# Effect of biaxial strain in the (001) plane on the strain normal to the plane of SrSbSe2F (P4/nmm)

The biaxial strain in the (001) plane at which SrSbSe2F (P4/nmm) attains a strain normal to the plane of 2.425 %, within 0.200 %, is sought through calculations with r2SCAN+D3(BJ) in GPAW. The computed data cover only the settings -2.4, -1.2, +1.2 and +2.4 %.

At -1.2 % the result is 1.260 %.

The result is too low, and because a crystal that is stretched in a plane usually gets thinner across it, the correction points toward -2.4 %. The run there gives 2.399 %. The target of 2.425 % is thus met within the tolerance.